Finding the pressure that gives Bi2TeO6 (Cmce) a wanted refractive index at 193 nm

Question: at what pressure is the refractive index at 193 nm of Bi2TeO6 (Cmce) equal to 2.93, within 0.01? Method: r2SCAN (shifted to the DD-r2SCANH gap) calculations with VASP. Only the settings 0, 3, 6 and 9 GPa are available for runs.

The search begins at 0 GPa, which gives 3.05. The first result, taken at an end of the range, was too high. That leaves settings on one side only, so we go on with 3 GPa, which yields 3.03.

Right direction, but not far enough. The next run, at 9 GPa, gives 2.93. That is close enough to 2.93, so we stop.